A target longitudinal speed of sound among crystals that contain chlorine

Which of 11 crystals that contain chlorine has a longitudinal speed of sound of 2.938 km/s, within 0.080 km/s? We calculate the longitudinal speed of sound for one candidate at a time with PBE+D3 in CP2K. The following table summarises what earlier calculations tell us about the volume per atom of each candidate.

```
candidate,volume per atom (Å³)
NaCl (rock salt),22.92
CsRbCl2 (R-3m),41.92
RbCl (rock salt),38.39
Cd3Bi2S2Cl8 (C2/m),26.82
AgCl (rock salt),21.31
LiCl (rock salt),16.52
KCl (rock salt),32.57
Li4ZnCdCl8 (F-43m),20.62
Li2CdCl4 (spinel),21.59
Cs3RbBr2Cl2 (I4/mmm),47.08
CsRb3Br2Cl2 (I4/mmm),43.16
```

Previous results for crystals that contain chlorine point to a simple trend, in which those with a larger volume per atom mostly have a lower longitudinal speed of sound. The choice of candidates follows this trend.

For the first candidate, NaCl, the calculation gives 4.574 km/s. To bring the result down, we choose CsRbCl2, whose volume per atom is larger at 41.92 Å³. The calculation gives 2.658 km/s. Going by a linear estimate through the last two results, the target lies at a volume per atom near 39.14 Å³. Among the remaining crystals, RbCl is closest with 38.39 Å³, and it gives 2.934 km/s. Its value matches the target of 2.938 km/s within the tolerance, so this is the crystal the search was meant to find.